Among 9 crystals that contain tungsten, which one reaches a mean nearest-neighbour distance of 2.815 Å, within 0.030 Å? Calculations with r2SCAN in the unnamed plane-wave code go through them one at a time. The table below gives the known mean atomic mass of each candidate.

| candidate | mean atomic mass (u) |
|---|---|
| HfPdWSi (Pmmm) | 124.2 |
| HfWO5 (I4mm) | 63.2 |
| ZrWC2 (P4/mmm) | 74.8 |
| WMoN2 (Imm2) | 77.0 |
| AlRhRuW (P4mm) | 103.7 |
| NbW2CN2 (P-6m2) | 83.4 |
| AgW3 (Cu3Au type) | 164.8 |
| TiWSiC3 (P3m1) | 49.3 |
| WSi2 (P6/mmm) | 80.0 |

In earlier results for crystals that contain tungsten, a larger mean nearest-neighbour distance mostly came with a higher mean atomic mass, so the mean atomic mass serves as a guide. Candidate one is WMoN2, and it gives 2.162 Å. Below target. Next is AgW3, chosen for its higher mean atomic mass (164.8 u), and it gives 2.822 Å. This crystal fits the target, and the search ends here.